At what biaxial strain in the (0001) plane does the density of BaNiSe2 (R-3m) come to 6.19 g/cm³, within a tolerance of 0.01 g/cm³? Calculations with PBEsol in VASP are used to find out. Calculations for this entry are available only at -1, 0, +1 and +2 %.

At 0 %, the starting point, the calculation yields 6.26 g/cm³. So far the result is too high. It is known that stretching a crystal usually lowers its density, so +1 % is the natural next step, and it gives 6.19 g/cm³. This result lies within the tolerance, and the search ends.